We want to know the share of Hf replaced by V for which the density of HfN (rock salt) comes to 12.249 g/cm³ within 0.400 g/cm³. Calculations with r2SCAN+D3(BJ), carried out in the unnamed plane-wave code, will tell us. The set of possible settings is fixed: runs can be made at 0, 25, 50, 75 and 100 %, but not at any other value.

A first run at 75 % gives a value of 8.541 g/cm³.

That is below the target, but one point is not enough to know in which direction to move. A second run at 25 % gives 12.027 g/cm³. This meets the target of 12.249 g/cm³ within the tolerance, and the search is complete.